**Which of the crystals with the half-Heusler structure has the longitudinal speed of sound I want?**

Among 9 crystals with the half-Heusler structure I want to find one with a longitudinal speed of sound of 5.731 km/s, within 0.080 km/s. The longitudinal speed of sound is computed with PET-OMat-S in UPET 0.3.1 for one candidate after another.

The table below lists the mean atomic mass of each candidate, which is already known.

| candidate | mean atomic mass (u) |
|---|---|
| ZrCoAs | 75.0 |
| ScPtSb | 120.6 |
| VCoSi | 46.0 |
| TaTlPt | 193.5 |
| LaNiBi | 135.5 |
| ZrNiGe | 74.2 |
| GdNiSb | 112.6 |
| RuWSi | 104.3 |
| PdPtSi | 109.9 |

Within crystals with the half-Heusler structure, earlier results point to a trend: the mean atomic mass and the longitudinal speed of sound mostly move in opposite directions. I choose the next candidate with this in mind.

To begin, I calculate RuWSi and obtain a longitudinal speed of sound of 5.622 km/s.

The value falls short, so I look for a lower mean atomic mass and pick ZrCoAs, at 75.0 u. Its result is 5.698 km/s.

This is close enough to the target of 5.731 km/s, so I stop here with this crystal after two runs.